# Adjusting biaxial strain in the (001) plane in MgZnO2 (I-42d) until the band gap matches the target

Goal: a band gap of 3.76 eV for MgZnO2 (I-42d), within 0.01 eV, by tuning the biaxial strain in the (001) plane. Calculations: G0W0@PBE in VASP. I used structures relaxed beforehand with PBEsol. I can only run the calculations at -0.75, 0, +0.75 and +1.5 %.

First setting tried: 0 %. Result: 3.81 eV. That is too high, and one run does not tell me which way to go, so I made a second run at +1.5 %. It gives 3.72 eV.

The linear estimate from the last two runs is about +0.83 %. I used +0.75 %, the closest setting, and got 3.76 eV. That matches 3.76 eV within tolerance. Done.